Which thickness of a film with (111) faces brings the electron affinity of Na2S (antifluorite) to 1.28 eV, within 0.01 eV? Calculations with r2SCAN, done in GPAW, settle this. Calculations can be done at 3.8, 7.5, 11.3 and 15.1 Å and at no other setting.

The search starts at 7.5 Å. The result is 1.23 eV. This is too low. The direction is not yet known, so a second run is made at 11.3 Å. It gives 1.20 eV. Wrong direction. Next run on the other side, at 3.8 Å: 1.28 eV. This matches 1.28 eV within the tolerance. The search stops after three runs.